Which of 9 crystals that contain manganese has a net spin moment per atom of 0.7 μB, to within 0.1 μB? The net spin moment per atom is obtained candidate by candidate from LAK calculations in VASP. All structures had been relaxed with PBEsol prior to the calculations reported here. Earlier calculations give the density of states near the Fermi level of each candidate, as listed in the following table.

| candidate | DOS within 0.2 eV of the Fermi level (states/eV per atom) |
|---|---|
| CaMnSn (P4/nmm) | 0.56 |
| MnFe2Co (R-3m) | 0.58 |
| VMnB2O6 (R-3) | 0.33 |
| MnReS4 (P2/m) | 0.27 |
| Mn3Fe3Sn2 (P-6m2) | 0.73 |
| K2MnAgF6 (Fm-3m) | 0.20 |
| MnRu2Si (Heusler) | 0.52 |
| MnAlFeAs (P2_1) | 0.46 |
| MnGa (P4/mmm) | 0.51 |

Earlier results for crystals that contain manganese show that those with a higher density of states near the Fermi level mostly have a larger net spin moment per atom. This trend guides the choice of candidates.

The initial calculation, for MnReS4, yields 0.2 μB. As the result falls short of the target, the next candidate has a higher density of states near the Fermi level. This is VMnB2O6, at 0.33 states/eV per atom, which gives 0.6 μB. This crystal thus meets the target of 0.7 μB within the tolerance and ends the search after two runs.